For ZrTaNb4N6 (P3m1), the pressure is varied until the calculated density equals 9.43 g/cm³ within 0.03 g/cm³. All runs use PBE in VASP 6.6.1. Calculations are available only at the settings 0, 5, 10, 15 and 20 GPa.

Starting at 15 GPa, the calculation produces 9.59 g/cm³.
It is established that pressure raises the density. Since the value so far is too high, the search moved to 10 GPa, where the calculation gave 9.45 g/cm³.
The result falls within the tolerance, which ends the search after two runs.